### Exercise: choosing among crystals of four elements by band gap

Among 11 crystals of four elements, we seek a band gap of 1.8 eV, within 0.2 eV. Each trial is one rSCAN calculation in GPAW 26.7.0. All crystal structures had first been relaxed with PBEsol.

The candidates, with their known mean atomic mass:

| candidate | mean atomic mass (u) |
|---|---|
| Ti2V2Si3Ge (Pmm2) | 44 |
| AlGa2As2P (I-4m2) | 58 |
| Sc2GaInO6 (R3) | 37 |
| KLaC2O6 (Cm) | 30 |
| ZnBe3SeO3 (Pm) | 27 |
| TaNb5AsP5 (Cm) | 73 |
| Lu2AlGaO6 (R3) | 54 |
| MgZnAl4O8 (F-43m) | 23 |
| ZrPbBi2O6 (I-42m) | 81 |
| AlGaIn2P4 (P-4m2) | 56 |
| ZrHf2TiSe8 (I-42m) | 94 |

Guide: in earlier results for crystals of four elements, the band gap is mostly smaller where the mean atomic mass is higher.

1. The search begins with Sc2GaInO6, giving 3.9 eV.
2. Since the value is too high, AlGa2As2P follows, its mean atomic mass being higher at 58 u. It yields 1.8 eV.

The search ends here: this crystal is the one sought, after two runs.